**Screening crystals of the CsCl type for a target density of states near the Fermi level**

I ask which of 10 crystals of the CsCl type has a density of states near the Fermi level of 0.255 states/eV per atom, within 0.060 states/eV per atom, and calculate the density of states near the Fermi level for one candidate at a time with revTPSS in VASP 6.6.1. The structures used here had been relaxed beforehand with r2SCAN, not with the method of the calculations themselves.

For every candidate I already have the mean atomic mass, as the following table shows.

| candidate | mean atomic mass (u) |
|---|---|
| PdRu | 104 |
| CoRu | 80 |
| InCu | 89 |
| CuIr | 128 |
| MnCo | 57 |
| AlCu | 45 |
| TiCo | 53 |
| ZnCu | 64 |
| SiSn | 73 |
| AlCo | 43 |

Earlier results for crystals of the CsCl type show that those with a higher mean atomic mass mostly have a higher density of states near the Fermi level, and I use this to guide the choice.

Beginning with PdRu, I get 1.075 states/eV per atom. The value exceeds the target. Next comes ZnCu, with a lower mean atomic mass of 64 u, and it gives 0.245 states/eV per atom. This is the crystal I was looking for.